Search of point defects in crystals that contain tungsten for a set value of change in volume per atom

A change in volume per atom of -0.872 %, to within 0.200 %, is sought among 13 point defects in crystals that contain tungsten. Each candidate in turn is calculated with PBE+D3(BJ) in the unnamed code.

Values of the distance to the site's neighbours for all candidates, obtained in earlier calculations, are collected in the table below.

| candidate | crystal structure | defect | mean distance to neighbours (Å) |
|---|---|---|---|
| WMoTe2Se2 | P3m1 | S-doped, cell of 24 atoms | 2.413 |
| Ta2WMoS8 | Cm | Cl-doped, cell of 24 atoms | 2.500 |
| WSeS | P3m1 | 25% As | 2.615 |
| VWS4 | P-6m2 | Sb-doped, cell of 24 atoms | 2.544 |
| WMoSe2S2 | P-6m2 | Sb-doped, cell of 24 atoms | 2.564 |
| WMoSe4 | P-6m2 | S-doped, cell of 24 atoms | 2.411 |
| WMo3Te7S | Pm | As-doped, cell of 48 atoms | 2.542 |
| W3Se2S4 | Cm | 8.33% Cl | 2.487 |
| V2W2SeS7 | Pm | 7.14% Cl | 2.417 |
| WS2 | P6_3/mmc | As-doped, +2.4% biaxial strain in the (0001) plane, cell of 24 atoms | 2.542 |
| VWO4 | P-6m2 | F-doped, cell of 24 atoms | 2.156 |
| Nb2WMoS8 | Pmm2 | Sb-doped, cell of 48 atoms | 2.572 |
| W2Mo2SeS7 | Cm | V-doped, cell of 24 atoms | 2.355 |

Previous work on point defects in crystals that contain tungsten shows that a larger distance to the site's neighbours usually goes with a larger change in volume per atom. Within point defects in crystals that contain tungsten, this serves as a guide when choosing which candidate to calculate.

Beginning with Sb-doped Nb2WMoS8, the result is 1.117 %.

The value is too high. A crystal with a smaller distance to the site's neighbours is taken next, V2W2SeS7 with 7.14% Cl (2.417 Å), and gives 0.016 %.

This is too high, so the next candidate has a smaller distance to the site's neighbours: V-doped W2Mo2SeS7, with 2.355 Å. It gives -1.216 %.

Joining the last two results by a straight line gives a distance to the site's neighbours of about 2.372 Å for the target. S-doped WMoSe4, with 2.411 Å, is the closest of those remaining and gives -0.707 %.

This crystal matches the target within the tolerance and is the one sought.